## Which of the crystals of space group Cm meets a Young's modulus target

Of 12 crystals of space group Cm, which reaches a Young's modulus of 383.65 GPa (tolerance 10.00 GPa)? Each candidate is calculated in turn with PET-OMat-S+D3(BJ) in UPET 0.3.1. Candidates and their mean nearest-neighbour distance from prior calculations:

| candidate | mean nearest-neighbour distance (Å) |
|---|---|
| Sc2GaIn2N5 | 2.21 |
| Ga5InSe4S2 | 2.43 |
| In3SbAs2 | 2.68 |
| YSc2GaN4 | 2.17 |
| Si7SnC8 | 1.89 |
| Sc2Al2GaInN6 | 1.96 |
| GaInTeSe | 2.60 |
| MgPbBr2Cl2 | 2.65 |
| Ga3InS4 | 2.37 |
| Al7InSb4As2P2 | 2.48 |
| TaNb2N3 | 2.21 |
| WMoSe3S | 2.49 |

The choice of candidate relies on earlier results for crystals of space group Cm, in which a larger mean nearest-neighbour distance mostly came with a lower Young's modulus. Starting with WMoSe3S, the Young's modulus comes out as 89.10 GPa. A smaller mean nearest-neighbour distance should raise the result. Candidate Sc2Al2GaInN6 (1.96 Å) gives 161.66 GPa. Being below the target, this result points to a crystal with a smaller mean nearest-neighbour distance. Si7SnC8, whose mean nearest-neighbour distance is 1.89 Å, gives 386.90 GPa. The target was 383.65 GPa, and this crystal meets it. Search stopped after three runs.